## Which pressure gives TaWAs2Cl2 (P-6m2) the wanted lattice parameter c

This entry looks for the pressure at which TaWAs2Cl2 (P-6m2) has a lattice parameter c of 13.81 Å, within 0.04 Å. The runs use optB88-vdW in CP2K 2026.2. The settings that can be computed are 0, 2, 4, 6 and 8 GPa.

The search starts at 0 GPa. The result there is 14.36 Å. A value that is too high calls for a change of setting. It is known that pressure usually shortens the lattice parameters. This points to 2 GPa. With 2 GPa, the value is 14.02 Å. A linear estimate from the last two runs puts the target near 3.2 GPa. The run is made at 4 GPa, the closest available setting. The result is 13.79 Å. The result meets the target within the tolerance. No further runs are needed.

The table below lists every run in chronological order.

```
pressure (GPa)  c (Å)
0               14.36
2               14.02
4               13.79
```